We look for a crystal among 9 crystals of space group P-3m1 whose transverse speed of sound is 3.08 km/s, to within 0.07 km/s. Each candidate is calculated separately with PET-OMat-S, using UPET. We begin from values obtained in earlier calculations. The mean nearest-neighbour distance of each candidate is shown below.

```
candidate   mean nearest-neighbour distance (Å)
Zr2TaN3                                    2.25
HfVN2                                      2.18
Ga2Pt9Sn                                   2.78
Co2CuAuSn2                                 2.62
Mn2NiO3                                    2.19
NiAg                                       2.58
CoPd2Si6                                   2.40
Ti3MoGe2                                   2.62
Ta5AlC6                                    2.22
```

Earlier results for crystals of space group P-3m1 show that those with a larger mean nearest-neighbour distance mostly have a lower transverse speed of sound. This guides the choice of the next candidate.

The first calculation, for Co2CuAuSn2, gives 1.50 km/s. That is too low, so a crystal with a smaller mean nearest-neighbour distance is next: HfVN2, with a mean nearest-neighbour distance of 2.18 Å. It gives 3.65 km/s. A straight line through the last two results puts the target at a mean nearest-neighbour distance of about 2.30 Å. Of the remaining candidates, Zr2TaN3 (2.25 Å) comes nearest. It gives 3.45 km/s. Joining the two latest results by a straight line, we expect the target near a mean nearest-neighbour distance of 2.38 Å. We take CoPd2Si6, whose mean nearest-neighbour distance of 2.40 Å is nearest, and obtain 2.68 km/s. At this point the protocol stops. The rule we followed, together with the results collected so far, places the mean nearest-neighbour distance of the wanted crystal between 2.25 Å and 2.40 Å. No candidate that remains untried has a mean nearest-neighbour distance in that interval. The nearest value we obtained was 3.45 km/s, for Zr2TaN3.